Among 9 crystals that contain indium, which one reaches a density of 4.97 g/cm³ within 0.30 g/cm³? PBEsol calculations in the unnamed code test one candidate at a time.

The table lists the known mean atomic mass of every candidate.

| candidate | structure | mean atomic mass (u) |
|---|---|---|
| ScInCdO4 | R3m | 48.0 |
| BaIn2 | P4/nmm | 122.3 |
| InCoAu2Sn2 | Immm | 134.2 |
| InPd5 | R32 | 107.8 |
| MgInAgSe3 | Cm | 80.7 |
| GaIn5SbP5 | Pmm2 | 76.7 |
| In6Sb2AsP3 | P31m | 91.7 |
| Ti2InNi2 | P4_2/mnm | 65.6 |
| InMo3 | P4/mmm | 100.7 |

The search is guided by a trend seen in earlier results for crystals that contain indium: where the mean atomic mass is higher, the density is mostly higher as well.

The first candidate is In6Sb2AsP3, with a density of 5.30 g/cm³. Since the value lies above the target, MgInAgSe3 is chosen next for its lower mean atomic mass of 80.7 u. It yields 4.97 g/cm³. This is the crystal that was looked for, and the search stops here.